The aim is to find, among 11 crystals of space group P4/mmm, one with a shear modulus of 39 GPa, within 5 GPa. Candidates are calculated one by one with PBEsol in SIESTA 5.4.2. Earlier calculations provide these mean nearest-neighbour distances for the candidates:

| candidate | mean nearest-neighbour distance (Å) |
|---|---|
| CaLiMg2 | 3.1099 |
| BaNa2NCl | 2.6137 |
| AuPt | 2.8104 |
| YAlN2 | 2.2820 |
| NaLiH2 | 2.2258 |
| YInN2 | 2.3922 |
| CuGePF | 2.2373 |
| Na2LiTlTe3 | 3.0339 |
| NbVC2 | 2.1566 |
| YGaN2 | 2.3161 |
| CaSnSe2 | 2.9734 |

Among crystals of space group P4/mmm, earlier results link a larger mean nearest-neighbour distance to a lower shear modulus in most cases. The search uses this.

The search starts with YAlN2, which gives 143 GPa. This is too high, so the next candidate has a larger mean nearest-neighbour distance: AuPt, at 2.8104 Å. It gives 41 GPa. This is the crystal the search was looking for.